Which of these 8 crystals of space group I4_1/amd has a minimum direct gap of 0.80 eV, within 0.20 eV? I answered this with LDA calculations in GPAW 26.7.0, one candidate after another. Before these calculations I relaxed the structures with PBEsol. Below are the candidates with their known mean atomic mass.

| candidate | mean atomic mass (u) |
|---|---|
| MgMoO4 | 30.71 |
| LuVO4 | 48.32 |
| LiGaO2 | 27.17 |
| LiAlO2 | 16.48 |
| SiO2 | 20.03 |
| KScO2 | 29.01 |
| LiInO2 | 38.44 |
| NaBiS2 | 74.02 |

I rely on a trend seen in earlier results for crystals of space group I4_1/amd: those with a higher mean atomic mass mostly have a smaller minimum direct gap.

For LuVO4, the first candidate, I get 2.81 eV.

Too high, so I move to a higher mean atomic mass and pick NaBiS2 (74.02 u). The result is 0.86 eV.

This crystal meets the target within the tolerance, and I stopped after two runs.